Our task is to find, among 9 crystals of the CsCl type that contain silicon, a crystal whose formation energy equals -0.502 eV/atom within 0.010 eV/atom. Calculations with PBEsol in GPAW 26.7.0 are carried out for one candidate at a time.

The volume per atom of each candidate is known from earlier calculations and is listed in the following table.

| candidate | volume per atom (Å³) |
|---|---|
| SiSn | 20.506 |
| CoSi | 10.529 |
| OsSi | 12.649 |
| RuSi | 12.382 |
| HfSi | 17.276 |
| FeSi | 10.341 |
| PtSi | 14.183 |
| NiSi | 11.096 |
| MnSi | 10.721 |

For crystals of the CsCl type that contain silicon, earlier results indicate that the formation energy is mostly higher where the volume per atom is larger. The choice of candidate is guided accordingly. The search starts at FeSi, whose calculated formation energy is -0.599 eV/atom. Too low a value calls for a larger volume per atom. The next candidate is NiSi, at 11.096 Å³, and it yields -0.371 eV/atom. The last two results suggest, on a straight line, a volume per atom of about 10.662 Å³. We therefore calculate MnSi, whose volume per atom of 10.721 Å³ is the closest remaining, and obtain -0.431 eV/atom. The value lies above the target, which points to a crystal with a smaller volume per atom. For CoSi, with 10.529 Å³, the result is -0.503 eV/atom. The value is within the tolerance of the target, and this crystal is the one sought.